**Finding the biaxial strain in the (0001) plane that gives Al3GaInAs5 (R3m) the wanted density**

Using PBE in the unnamed plane-wave code, we search for the biaxial strain in the (0001) plane that gives Al3GaInAs5 (R3m) a density of 4.26 g/cm³, within 0.01 g/cm³. Calculations were possible only at -0.75, 0, +0.75 and +1.5 %.

We start at 0 %, which gives 4.31 g/cm³. The value so far is too high. Since stretching a crystal usually lowers its density, the next setting should lie on the side that corrects this, so we try +0.75 %, which gives 4.26 g/cm³. That is close enough to the target of 4.26 g/cm³, and the search stops after two runs.